### Biaxial strain in its plane required for a target film height of SnSb2Te4 (single layer)

The biaxial strain in its plane is sought at which SnSb2Te4 (single layer) has a film height of 10.92 Å within 0.02 Å. Each run is an r2SCAN calculation in the unnamed code. Calculations are available only at -1.5, 0, +1.5 and +3 %.

First run: 0 %, with 11.08 Å.

The value is too high. With only one run, the direction is unknown, so +1.5 % is tried next and gives 10.92 Å. This meets the target within the tolerance, and no further runs are needed.